Reaching a target strain normal to the plane in Au2Pb (cubic Laves) through the biaxial strain in the (001) plane

To find the biaxial strain in the (001) plane at which Au2Pb (cubic Laves) has a strain normal to the plane of -1.205 % (within 0.300 %), I ran PBEsol calculations in SIESTA 5.4.2. Runs are restricted to the following settings: -2, -1, +1 and +2 %.

A first calculation at -2 % returns 2.591 %. So far the value is too high. The next setting follows from the fact that a crystal that is stretched in a plane usually gets thinner across it, which points to +1 %. Its result is -1.132 %. This is close enough to -1.205 %, and the search ends after two runs.